We calculate the mean nearest-neighbour distance of GaP (zinc blende) with PBEsol in Quantum ESPRESSO 7.5 at several values of the biaxial strain in the (001) plane, and stop when it reaches 2.359 Å within 0.001 Å. At present the workflow accepts just the settings -1, -0.5, 0, +0.5 and +1 %.

We start at 0 % and get 2.355 Å. The last run leaves the value too low. It is known that stretching a crystal usually moves its atoms apart. Accordingly, the next run takes +0.5 %, giving 2.359 Å. We meet the target of 2.359 Å at +0.5 %, with 2.359 Å. This takes two runs altogether.